The target is a Drude plasma energy of 9.105 eV for Au (fcc), with a tolerance of 0.010 eV. We vary the pressure and calculate each setting with PBEsol in SIESTA. Only the settings 0, 2, 4 and 8 GPa can be computed, and the search is restricted to these values.

The search begins at 2 GPa, with a result of 9.064 eV. Too low so far. We need a second point to see the trend, and a run at 8 GPa gives 9.206 eV. Following a straight line through the last two runs leads to roughly 3.7 GPa. The closest available setting, 4 GPa, yields 9.112 eV. This meets the target of 9.105 eV within the tolerance, so no further runs are needed.